The task is to find the biaxial strain in the (001) plane at which SnO2 (rutile) has a mean nearest-neighbour distance of 2.0385 Å, to within 0.0020 Å. The calculations use LDA in CP2K. We can only run the calculation at the following settings: -2.4, -1.6, -0.8 and 0 %.

We start at -2.4 % and obtain 1.9910 Å. The current value is too low, and since stretching a crystal usually moves its atoms apart, we choose -1.6 % for the next run. It yields 2.0060 Å. Fitting a straight line through the last two results gives about +0.13 %. The next run is at 0 %, as close as we can get, and it gives 2.0377 Å. This matches the target of 2.0385 Å within the tolerance, so the search stops after three runs.

For reference, all of these runs are collected here in the order they were carried out.

```
strain (%)  mean nearest-neighbour distance (Å)
-2.4                                     1.9910
-1.6                                     2.0060
0                                        2.0377
```